**Finding the pressure that sets the band gap of CuBiO2 (P3m1)**

This search looks for the pressure at which the band gap of CuBiO2 (P3m1) comes to 1.627 eV, within 0.040 eV. Each run uses PBE+U+D3(BJ) in GPAW 26.7.0. Relaxation of the structures was done earlier, with PBE. Only the values 0, 4, 8 and 16 GPa can be sampled in the calculations.

A first run at 16 GPa yields 0.910 eV. Run one used the outermost setting, and the value came out too low. The remaining settings are all on one side. The search moved to 8 GPa. This run gave 1.490 eV. The step went the right way. Going further, to 4 GPa, gives 1.647 eV. The result is within the tolerance, so the search stops. In total we made three runs. By interpolation, the value would be exactly 1.627 eV at about 4.51 GPa.